At which strain along [0001] under uniaxial stress does the mean nearest-neighbour distance of Sc2InN3 (P-3m1) come to 2.2630 Å, within 0.0009 Å? Calculations with r2SCAN in VASP answer the question. A run is possible at -2, -1, 0, +1 and +2 %, and at no setting in between or beyond.

At -2 %, the first calculation yields 2.2572 Å. Because the value is too low and stretching a crystal usually moves its atoms apart, the search chooses 0 % next. That run returns 2.2657 Å. A linear estimate from the last two runs puts the target near -0.6 %. We run at -1 %, the closest setting available, and obtain 2.2613 Å. No setting meets the target. The results at -1 % and 0 %, two neighbouring settings, bracket 2.2630 Å, but neither lies within the tolerance. The closest is -1 %, with 2.2613 Å, and a straight line between the two results reaches the target at about -0.6 %.